At which strain along [001] under uniaxial stress does the uniaxial stress of GaIn2Sb3 (Pm) come to 1.9 GPa, within 0.2 GPa? We answer this with PET-OMat-S calculations in UPET 0.3.1. Runs are available at -3, -1.5, +1.5 and +3 % and at no other setting.

A first calculation at -3 % gives -1.9 GPa. With the value too low, the study turns to the side that the physics favours, because more stretching needs more tensile stress. It runs +1.5 % and obtains 1.0 GPa. A straight line through the two latest points meets the target near +2.9 %. At +3 %, the closest available setting, we obtain 1.9 GPa. That meets the target of 1.9 GPa within the tolerance, and the search stops after three runs.